Required biaxial strain in the (0001) plane for a target band gap in ZnS (wurtzite)

For ZnS (wurtzite), which biaxial strain in the (0001) plane gives a band gap of 3.819 eV within 0.009 eV? Calculations with GLLB-SC in GPAW answer this. All geometries come from a prior relaxation with PBEsol. Results can be obtained only for 0, +1, +2 and +3 %.

Start at 0 %. Result: 3.839 eV. Run one was made at an extreme setting and came out too high. That leaves settings on one side only. +2 % is next, with a result of 3.684 eV. Bracket: 0 % to +2 %. Next setting inside the bracket: +1 %. Result: 3.817 eV. This falls within the tolerance, and the search is done. Between the runs, the interpolated setting for 3.819 eV is about +0.91 %.